# Selection from films that contain hafnium on the basis of ionisation energy

Which of 11 films that contain hafnium has an ionisation energy of 6.21 eV, within 0.05 eV? Candidates are calculated one by one, using PBEsol in the unnamed code. The table below lists the band gap of every candidate, as obtained in earlier calculations.

```
candidate          crystal structure                     film  band gap (eV)
HfO2(100)                     Pca2_1                    5.2 Å          4.058
MgHfIn2O6(11-20)               P-3m1                    5.2 Å          1.756
La2MgHfO6(11-20)                   –   11 Å, O at the surface          3.838
HfPtSn2Te8(110)                    –  11 Å, Hf at the surface          0.303
Hf2Ti2TeO7(100)                    –  12 Å, Te at the surface          0.508
HfTiSe4(010)                      Pc                   12.9 Å          0.550
Hf2TiSi3C6(11-20)                  –  10 Å, Ti at the surface          0.551
HfSiO4(100)                   Pmn2_1                    7.5 Å          3.444
Hf2N2O(100)                     C2/m                   17.8 Å          1.920
KLaHf2O6(100)                  I-42m                    5.7 Å          3.732
HfGeO4(101)                   I4_1/a                   13.2 Å          3.422
```

In films that contain hafnium, earlier calculations show the ionisation energy tending to be higher when the band gap is larger. Candidates are chosen with this in mind.

First candidate: Hf2TiSi3C6(11-20), giving an ionisation energy of 4.11 eV. The value falls short of the target. We therefore moved to HfO2(100), whose band gap is larger at 4.058 eV, and obtained 7.39 eV. The value exceeds the target. We therefore moved to Hf2N2O(100), whose band gap is smaller at 1.920 eV, and obtained 4.88 eV. The straight line through the two latest results meets the target at a band gap of about 3.053 eV. Among the remaining crystals HfGeO4(101), with 3.422 eV, is closest, and its result is 6.25 eV. This crystal meets the requirement, and no further candidates need checking.